Let us find the thickness of a film with (110) faces at which AlN (zinc blende) reaches an electron affinity of 3.20 eV, to within 0.02 eV. We try settings one at a time, calculating each with VASP 6.6.1 at the PBEsol level. The structures used here were relaxed beforehand with PBE. The available settings are limited to 4.7, 6.2, 7.8 and 9.3 Å.

At 6.2 Å, the first calculation gives 3.39 eV.

Since the result is too high and one point says nothing about the trend, we also try 9.3 Å. This gives 3.21 eV. This meets the target of 3.20 eV within the tolerance, which took two runs in all.